Which of 9 crystals that contain chromium has a longitudinal speed of sound of 7.020 km/s, to within 0.100 km/s? Each candidate is calculated in turn with PET-OMat-S in UPET. The mean atomic mass of each candidate is already known and is listed below.

| candidate | structure | mean atomic mass (u) |
|---|---|---|
| CrPdPt3 | Cm | 148.7 |
| Ti6NbCrC4 | P-6m2 | 40.0 |
| Cr2Co2SiGe | P-3m1 | 53.8 |
| TaCrN2 | P-6m2 | 65.2 |
| Cr3FeC4 | Pmmm | 32.5 |
| Cr5Ni | Cmmm | 53.1 |
| Cr2BiSb | P-6m2 | 108.7 |
| Cr7W6 | R-3m | 112.8 |
| TiCrH | Amm2 | 33.6 |

Candidates are picked using a trend seen in earlier results for crystals that contain chromium, where a higher mean atomic mass mostly goes with a lower longitudinal speed of sound.

Cr2Co2SiGe is tried first and gives 5.751 km/s.

The value is below the target. The next candidate has a lower mean atomic mass: Cr3FeC4, at 32.5 u, which gives 8.871 km/s.

The last two results, joined by a straight line, reach the target at a mean atomic mass of approximately 45.1 u. The next candidate is therefore Ti6NbCrC4 (40.0 u), giving 7.046 km/s.

This is the crystal being sought, so the search ends here.